## Tuning the uniaxial stress of Be (hcp) by varying the strain along [0001] under uniaxial stress

Using MACE 0.3.16 with MACE-MPA-0, we search for the strain along [0001] under uniaxial stress at which the uniaxial stress of Be (hcp) equals 6.067 GPa within 0.700 GPa. The set of available settings is limited to -2.4, -1.2, +1.2 and +2.4 %.

The first calculation is made at -2.4 % and gives -8.224 GPa. At this stage the value is too low. We know that more stretching needs more tensile stress, so we move to -1.2 % and obtain -3.941 GPa.

A linear estimate from the last two runs puts the target at about +1.6 %. The nearest setting we can use is +1.2 %, giving 3.512 GPa. A straight line through the last two runs reaches the target at about +2.0 %. The nearest available setting is +2.4 %, which gives 6.489 GPa. As this falls within the tolerance, we stop the search, having made four runs in total.